Setting the mean nearest-neighbour distance of Cd2Hg2Te3S (Pm) through the biaxial strain in the (100) plane

For Cd2Hg2Te3S (Pm), the biaxial strain in the (100) plane is sought at which the mean nearest-neighbour distance equals 2.6383 Å within a tolerance of 0.0010 Å. The calculations use PET-OMAD-S+D3(BJ) in UPET 0.3.1. At settings other than -2.4, -1.2, 0, +1.2 and +2.4 %, no runs could be done.

The first run, at 0 %, gives 2.6441 Å.

The current result is too high, and stretching a crystal usually moves its atoms apart. This fixes the side on which the next setting is chosen. At −2.4 % the calculation gives 2.6327 Å.

By a linear estimate based on the last two runs, the target lies at about −1.2 %. The next run is therefore at −1.2 %, with the result 2.6386 Å.

At −1.2 % the value is 2.6386 Å, which satisfies the target. In all, three runs were required.